Worked exercise: using r2SCAN in the unnamed plane-wave code, determine the biaxial strain in the (10-10) plane for which the band gap of In4Se3S3 (R32) equals 0.44 eV to within 0.02 eV. The calculations can be carried out only at the following settings: -3.6, -2.4, -1.2 and 0 %.

At 0 % the calculation gives 0.24 eV. With the first run made at a limit of the range and its value too low, settings on only one side are left for consideration. -1.2 % is selected next. The result is 0.33 eV. The straight line through the last pair of points crosses the target at about -2.7 %, so the next run is at -2.4 %, the nearest setting. It yields 0.43 eV. The value is now close enough to 0.44 eV, and no further runs are needed.